Adjusting biaxial strain in the (001) plane to reach a target mean nearest-neighbour distance for Na2ZnBr4 (Pnma)

We sought the biaxial strain in the (001) plane at which the mean nearest-neighbour distance of Na2ZnBr4 (Pnma) reaches 2.5435 Å, within 0.0004 Å, using PBEsol calculations in GPAW 26.7.0. Runs are available at -2.25, -1.5, -0.75 and 0 % and at no other settings.

The initial setting of 0 % results in 2.5519 Å.

Because stretching a crystal usually moves its atoms apart, a result that is too high points towards -1.5 %. The calculation at that setting gives 2.5463 Å.

The last two values, joined by a straight line, point to about -2.25 %. Since -2.25 % is the closest available setting, it was used next and gives 2.5436 Å.

This meets the target within the tolerance, and the search is therefore complete.